We want to find the share of P replaced by As at which LiZnP (half-Heusler) has a density of 4.591 g/cm³, give or take 0.050 g/cm³. To find it, we run MACE-MPA-0 calculations in MACE. The available settings are limited to 0, 25, 50, 75 and 100 %.

The first calculation is done at 50 %. It comes out at 4.122 g/cm³. Since the value is too low and one run shows no direction, we add a run at 0 %. It comes out at 3.600 g/cm³. A linear estimate from the last two runs points to about 95 %. The nearest setting we can use is 100 %, and it gives 4.557 g/cm³. The result is close enough to the target, so we are done after three runs.